**How the pressure controls the lattice parameter a of ScGa2InO6 (P3m1)**

In this exercise we ask at which pressure the lattice parameter a of ScGa2InO6 (P3m1) reaches 3.3513 Å, within 0.0020 Å. We answer the question with SevenNet-0 calculations in SevenNet 0.13.0. The calculations in this exercise can only be run at the following settings: 0, 2, 4 and 6 GPa.

The first calculation, at 6 GPa, yields 3.3165 Å. Since the value is too low and pressure usually shortens the lattice parameters, there is no need to test settings on the other side. The next run, at 4 GPa, produces 3.3274 Å. A straight line through the last two runs reaches the target at about -0.4 GPa. The nearest available setting is 0 GPa, and it gives 3.3508 Å. This result is within the tolerance, which completes the search.